# Identifying a crystal with a target mean nearest-neighbour distance among crystals of space group Pmmm

The task was to identify which of 10 crystals of space group Pmmm has a mean nearest-neighbour distance of 2.47 Å within 0.04 Å. The mean nearest-neighbour distance was computed successively for individual candidates with PBEsol in ABINIT.

Below, each candidate is listed together with its known mean atomic mass.

```
candidate,mean atomic mass (u)
ZrHf2TiO8,52
Ti3NbN4,37
ZrTi3N4,36
TiSi3O8,22
CsPbIBrCl,116
KPbIBrCl,98
LiYAgP2,53
Ti3MoN4,37
RbPbIBrCl,107
LiYInP2,55
```

Earlier results establish a tendency within crystals of space group Pmmm: those with a higher mean atomic mass mostly have a larger mean nearest-neighbour distance. The candidates were chosen with this in mind.

The calculation for CsPbIBrCl, taken first, gives 3.16 Å.

The value lies above the target. The next candidate, LiYAgP2, has a lower mean atomic mass of 53 u and gives 2.50 Å.

This crystal thus satisfies the target of 2.47 Å within the tolerance and is the one sought.